# Searching crystals that contain lead for a target transverse speed of sound

Task: among 15 crystals that contain lead, find one whose transverse speed of sound is 1.2 km/s, within 0.1 km/s. Candidates are computed one after another. We use PET-MAD-S 1.6 in UPET. The table below lists the known mean atomic mass of each candidate.

```
candidate     structure  mean atomic mass (u)
Pb3SeS2            C2/m                 127.4
MgPbTeSe            R3m                 109.5
Sr2Ag2PbAs        P-6m2                 112.2
GePb2C               Cm                 124.8
Si4GePb2C5           Pm                  55.0
CdSn2PbS4        P4/mmm                  85.7
CdPbSe2          Pmn2_1                 119.4
Al2Pb              Immm                  87.1
ScVPb2O6           Amm2                  60.6
Cu2HgPbS4         I-42m                  82.9
WPbO4          I4_1/amd                  75.8
CdPb5Te6           C2/m                 159.5
Pb5Se4S            Immm                 138.4
Mg3PbTe2Se2         R3m                  86.7
Sr2Pb2Bi3Cl3         Cm                 132.3
```

For crystals that contain lead, mean atomic masses and transverse speeds of sound mostly move in opposite directions in earlier results. So a higher mean atomic mass points to a lower transverse speed of sound. The choice follows this rule. The search begins with CdSn2PbS4. It gives 2.1 km/s. This is too high. So a crystal with a higher mean atomic mass comes next. That is Sr2Pb2Bi3Cl3, with a mean atomic mass of 132.3 u. It gives 1.1 km/s. This crystal fits. The search is complete after two runs.